Crystals that contain antimony: locating a crystal with a chosen maximum zone-centre phonon frequency without LO shift

We look among 14 crystals that contain antimony for one with a maximum zone-centre phonon frequency without LO shift of 336.3 cm⁻¹, within 20.0 cm⁻¹. The maximum zone-centre phonon frequency without LO shift is calculated for one candidate at a time, with PET-OMat-S in UPET.

We already know the mean atomic mass of all candidates. The table shows it.

| candidate | structure | mean atomic mass (u) |
|---|---|---|
| Ga2In4SbAs5 | C2 | 91.26 |
| MgAuSb | half-Heusler | 114.35 |
| Cs3KAg2Sb2 | Pm | 112.14 |
| Ca3Ag3SbP2 | P-6 | 69.73 |
| Cu3Sn2Sb2 | Cm | 95.94 |
| Ta3SbO10 | P4mm | 58.90 |
| Li6SbPTe8 | Amm2 | 75.95 |
| Al5In3Sb8 | Cm | 90.84 |
| Al4SbAs2N | Pm | 49.19 |
| HfTiCuSb3 | Pmm2 | 109.20 |
| CuAuSb | P4/nmm | 127.43 |
| AlBSbAs | R3m | 58.62 |
| Na6SbPTe8 | Amm2 | 81.97 |
| Ga2InSb3 | P6_3mc | 103.26 |

In earlier results for crystals that contain antimony, a lower maximum zone-centre phonon frequency without LO shift mostly comes with a higher mean atomic mass. Candidates are chosen with this in mind. The search begins with Al4SbAs2N, which gives 597.1 cm⁻¹. Since the value is too high, we try Li6SbPTe8. Its mean atomic mass of 75.95 u is higher. The result is 335.7 cm⁻¹. It meets the target within the tolerance. The search ends after two runs.